Calculations with PET-OMat-S in UPET 0.3.1 are used to find which of 13 crystals of space group P2 reaches a minimum optical phonon frequency of 70.88 cm⁻¹, within 3.00 cm⁻¹. We go through the candidates one by one.

We start from values found in earlier calculations. The following table gives the bulk modulus for each candidate.

```
candidate    bulk modulus (GPa)
Si4GeSn3                   56.5
HfMn3Fe3Ge6               130.9
Ti2Al5Pt                  120.1
TiNbVSi6                  160.2
MgZnTe2O8                 122.7
ZrTiVSi6                  141.9
Co2WMoO8                  142.4
GaCuW2O8                  150.1
HfTiTa2Si8                158.5
HfTi2SnO8                 171.2
Co3Ir4Ru                  224.4
Sr2Al5Ga3                  52.4
TaNbWSi6                  191.0
```

Among crystals of space group P2, a higher bulk modulus has mostly gone with a higher minimum optical phonon frequency in earlier results. This helps us decide which candidate to try.

The search opens with Sr2Al5Ga3, whose minimum optical phonon frequency turns out to be 52.17 cm⁻¹. That is too low, so next we pick a crystal with a higher bulk modulus: Si4GeSn3, at 56.5 GPa. It gives 49.37 cm⁻¹. This is a setback. Si4GeSn3 lands further from the target, contrary to the rule of thumb, which shows that the bulk modulus is not the only factor. We keep searching. We are below the target, so the next crystal should have a higher bulk modulus. Ti2Al5Pt fits, with 120.1 GPa, and gives 68.94 cm⁻¹. That is close enough to 70.88 cm⁻¹, and the search ends with this crystal.